To find an ionisation energy of 5.832 eV, within 0.090 eV, among 13 films with (010) faces, we calculate the ionisation energy of single candidates in turn, with r2SCAN in VASP. Before these calculations, the structures were relaxed with a different method, LDA.

Earlier calculations have already provided the band gap for all candidates. They are collected in the following table.

```json
[
  {"candidate": "Sb4Te3S3(010)", "crystal structure": "C2/m", "film": "8.2 Å", "band gap (eV)": 1.001},
  {"candidate": "Ta2O5(010)", "crystal structure": "Cmmm", "film": "19.4 Å", "band gap (eV)": 1.371},
  {"candidate": "Sc2AlIn3N6(010)", "crystal structure": "C2/m", "film": "9.5 Å", "band gap (eV)": 0.880},
  {"candidate": "Sc2GeTe3Se(010)", "crystal structure": "Imm2", "film": "8.6 Å", "band gap (eV)": 0.335},
  {"candidate": "Ge5Te4S(010)", "crystal structure": "Cm", "film": "8.1 Å", "band gap (eV)": 0.736},
  {"candidate": "BiSeI(010)", "crystal structure": "Pnma", "film": "8.4 Å", "band gap (eV)": 2.001},
  {"candidate": "CdSb(010)", "crystal structure": "Pbca", "film": "8.2 Å", "band gap (eV)": 0.885},
  {"candidate": "AlGa4As5(010)", "crystal structure": "Cm", "film": "6.0 Å", "band gap (eV)": 0.412},
  {"candidate": "ZnCd2Hg3Te6(010)", "crystal structure": "Cm", "film": "20.2 Å", "band gap (eV)": 1.022},
  {"candidate": "MgZn2S3(010)", "crystal structure": "–", "film": "12 Å, S at the surface", "band gap (eV)": 3.291},
  {"candidate": "Si2GeN4(010)", "crystal structure": "P2_1/m", "film": "7.4 Å", "band gap (eV)": 1.293},
  {"candidate": "TiO2(010)", "crystal structure": "Pnma", "film": "9.2 Å", "band gap (eV)": 3.536},
  {"candidate": "V2O5(010)", "crystal structure": "Pmmn", "film": "5.8 Å", "band gap (eV)": 1.312}
]
```

For films with (010) faces, earlier results suggest that band gap and ionisation energy mostly rise together. A candidate with a larger band gap is therefore likely to have a higher ionisation energy, and we choose accordingly.

Starting with CdSb(010), we obtain 4.632 eV.

Too low, then, and so the next candidate should have a larger band gap. We take BiSeI(010) (2.001 eV) and find 6.092 eV.

This is too high, so we turn to a crystal with a smaller band gap: Ta2O5(010), whose band gap is 1.371 eV. It gives 5.841 eV.

The search is finished, since this crystal comes close enough to 5.832 eV. It took three runs.